Which of 10 crystals that contain caesium has a mean nearest-neighbour distance of 1.91 Å, within 0.05 Å? The mean nearest-neighbour distance is calculated with PET-MAD-S 1.6 in UPET, one candidate at a time.

The candidates and their known mean atomic masses are:

| candidate | structure | mean atomic mass (u) |
|---|---|---|
| CsKCl2 | Cmcm | 60.73 |
| Cs4Ca4SbAs2P | I4mm | 82.88 |
| Cs2LiBi | Cmcm | 120.44 |
| CsAsF6 | R-3 | 40.23 |
| CsW2O6 | Fd-3m | 66.29 |
| CsSnIBr2 | P4/mmm | 107.67 |
| Cs2SiSe4 | C2/m | 87.11 |
| CsRe2BiO8 | P-3m1 | 70.19 |
| CsNaSe | P4/nmm | 78.29 |
| CsRbSnF6 | P3m1 | 50.12 |

Earlier data on crystals that contain caesium show that the mean nearest-neighbour distance is mostly larger where the mean atomic mass is higher. This holds for crystals that contain caesium and directs the search. First, Cs2LiBi is calculated: 3.36 Å. This is too high, so a crystal with a lower mean atomic mass is next: CsW2O6, at 66.29 u. It gives 2.07 Å. A straight line through the last two points suggests a mean atomic mass of about 59.57 u, so CsKCl2, with 60.73 u, is next. It gives 3.16 Å. With CsKCl2, the result moves the wrong way despite the rule of thumb, so the mean atomic mass does not explain everything. The search proceeds. With the value too high, the next candidate is CsAsF6, with a lower mean atomic mass (40.23 u). It yields 1.92 Å. This crystal satisfies the target, and no further candidates are needed.